The task is to find, among 11 crystals of three elements, a crystal whose volume per atom is 11.1 Å³ to within 0.9 Å³. The volume per atom is computed with PBEsol in VASP, one crystal after another.

The table lists the mean atomic mass of the candidates, which is known in advance.

```
candidate,structure,mean atomic mass (u)
Ti3GeO4,Imm2,35.03
Nb2MnFe,P4/mmm,74.15
V2Pb3O8,C2,65.50
La2ReO5,I4/m,68.00
Cu2AgSn,P3m1,88.42
Mg4CdTe5,R3m,84.76
Er2BiO2,I4/mmm,115.10
Ge3Sn3N8,C2,49.01
SrLa3Bi2,Immm,153.72
ZnSiBi2,P4/mmm,127.86
TiZnO3,R3c,32.25
```

Previous results for crystals of three elements indicate that the volume per atom is mostly larger when the mean atomic mass is higher. That helps us choose among the candidates.

For La2ReO5, the first crystal we calculate, the volume per atom is 14.7 Å³.

The value exceeds the target, so Ge3Sn3N8, with a lower mean atomic mass of 49.01 u, comes next and gives 12.9 Å³.

That is too high, so the next candidate has a lower mean atomic mass: Ti3GeO4, with 35.03 u. It gives 10.6 Å³.

The search ends here, since this is the crystal we wanted.